### Solving for biaxial strain in the (11-20) plane: the volume per atom of AlGaO3 (R3c)

Which biaxial strain in the (11-20) plane yields a volume per atom of 9.30 Å³ (within 0.02 Å³) for AlGaO3 (R3c)? We answer with MACE-MPA-0 calculations in MACE 0.3.16. Only -2, -1, 0, +1 and +2 % are available as settings for the runs.

The search begins at +2 %, which gives 9.56 Å³.

The current result is too high. We use the fact that stretching a crystal usually gives it more volume and choose +1 % as the next setting. This run gives 9.43 Å³.

Through the last two results, a straight line hits the target near 0.0 %. At 0 %, the nearest setting we can use, we get 9.31 Å³.

With this run the target 9.30 Å³ is met within the tolerance. The search is complete after three runs.